Search over thickness of a film with (10-11) faces for a target density of states near the Fermi level of MgB2 (P6/mmm)

Target: density of states near the Fermi level of MgB2 (P6/mmm) equal to 0.286 states/eV per atom, within 0.006 states/eV per atom. The thickness of a film with (10-11) faces needed is found from HSEsol calculations in the unnamed code. Geometries: relaxed earlier with r2SCAN. Only the settings 6.3, 8.5, 10.6 and 12.7 Å are available for calculation.

Run 1, at 10.6 Å: 0.188 states/eV per atom. This is too low. The direction is not known from one run, so a second run is made at 8.5 Å. It gives 0.199 states/eV per atom.

Not far enough yet. The next run is at 6.3 Å: 0.285 states/eV per atom. This falls within the tolerance, so no further settings were tried.